# Finding the share of Ge replaced by C at which SiGe (zinc blende) reaches a target longitudinal speed of sound

We want the share of Ge replaced by C at which SiGe (zinc blende) has a longitudinal speed of sound of 12.036 km/s. A tolerance of 0.300 km/s is allowed. The runs use PBEsol in VASP. The available settings are 0, 25, 75 and 100 %. No other values can be run.

Starting at 75 % gives 9.143 km/s. The result lies below the target. To see which way to move, we run at 25 %. The value there is 6.864 km/s. The last step went the wrong way. So the next run is on the other side, at 100 %. It gives 12.099 km/s. This meets the target of 12.036 km/s. The search took three runs. An exact value of 12.036 km/s would need about 99.5 %, by interpolation between the runs.